Which of 11 films that contain cadmium has an ionisation energy of 6.45 eV, within 0.07 eV? We calculate the ionisation energy for one candidate at a time, with HSE06@PBE in GPAW. PBE provides the relaxed structures. The calculations here start from them. Earlier calculations give the band gap of each candidate. The table lists them.

```
candidate	crystal structure	film	band gap (eV)
MgZnCdO3(11-20)	P3m1	8.4 Å	2.567
CdAs(001)	Pbca	4.1 Å	1.570
ZnCdSe2(11-20)	P3m1	8.4 Å	2.514
ZnCdHgTe3(010)	–	9 Å, Te at the surface	1.720
Sr3Cd3Ge3Te8S4(100)	–	13 Å, S at the surface	1.338
Mg2CdHgTe4(010)	Cm	4.7 Å	2.763
CdSe(10-10)	wurtzite	11.4 Å	1.842
Li4CdP2(11-20)	R-3m	8.7 Å	1.635
MgCdSe2(10-10)	P6_3mc	7.5 Å	2.237
Zn2CdHgS4(11-20)	P3m1	6.0 Å	2.862
Cd2TeS(110)	–	9 Å, S at the surface	1.561
```

Earlier results for films that contain cadmium show that those with a larger band gap mostly have a higher ionisation energy. We use this to guide the choice. Candidate one is MgZnCdO3(11-20). The calculation gives 6.79 eV. This is too high. So we pick a crystal with a smaller band gap: MgCdSe2(10-10), with 2.237 eV. It gives 6.41 eV. That matches the target of 6.45 eV, and we stop here after two runs.